Dependence of the lattice parameter c of Ru (hcp) on pressure

For Ru (hcp), the pressure yielding a lattice parameter c of 4.2366 Å to within 0.0010 Å is sought. PBEsol calculations with VASP are used for this purpose. Runs could be performed at 0, 2, 4, 6 and 8 GPa only.

An initial run at 0 GPa yields 4.2504 Å.
The value obtained so far was too high. Since pressure usually shortens the lattice parameters, the search was moved to 4 GPa, where 4.2361 Å was obtained.
The result falls within the tolerance, and the search was terminated at this point.
An interpolated setting of about 3.86 GPa is obtained for a value of exactly 4.2366 Å.